For LuYO3 (P3m1), the biaxial strain in the (0001) plane is sought at which the volume per atom comes to 13.501 Å³, within 0.040 Å³. Each run is a calculation with LAK in VASP. The set of settings at which calculations were possible is limited to -3, -1.5, 0, +1.5 and +3 %.

A first run is made at +1.5 %, giving 13.697 Å³. The search has so far produced a value that is too high. As stretching a crystal usually gives it more volume, the next run is made at -1.5 %, which returns 13.319 Å³. A straight line through the last two results reaches the target at about -0.1 %. The nearest available setting is 0 %, which gives 13.505 Å³. Since this agrees with the target of 13.501 Å³ to within the tolerance, the search concludes after three runs.